# Share of Hg replaced by Zn and the mean nearest-neighbour distance of CdHg3S4 (P-43m)

This search looked for the share of Hg replaced by Zn that brought the mean nearest-neighbour distance of CdHg3S4 (P-43m) to 2.45 Å, within 0.01 Å, using PBE calculations in VASP. Runs were possible only at 0, 33.3, 66.7 and 100 %.

At 100 %, the first result was 2.39 Å. Because the first run had already used an extreme setting and its value was too low, the search could only move in one direction. The next run used 66.7 %, which gave 2.43 Å.

Continuing the same way, the next run was made at 33.3 %, giving 2.46 Å. That value was close enough to 2.45 Å, and the search stopped there, having taken three runs. Interpolated between the runs, the setting for exactly 2.45 Å was about 44.4 %.